This section searches for the biaxial strain in the (0001) plane that brings the volume per atom of Ti7V (P-6m2) to 17.15 Å³, to within 0.03 Å³, using MACE-MPA-0 calculations in MACE 0.3.16. Calculations can be run only at the settings -1, 0, +1 and +2 %, so the answer has to be taken from among these values.

The search starts at 0 %, with a result of 16.82 Å³. It is known that stretching a crystal usually gives it more volume. As the value obtained so far is too low, the search moves to +2 %, and the result there is 17.16 Å³.

The result lies within the tolerance, and the search stops here. Interpolated between the runs, the setting that gives exactly 17.15 Å³ is close to +1.94 %.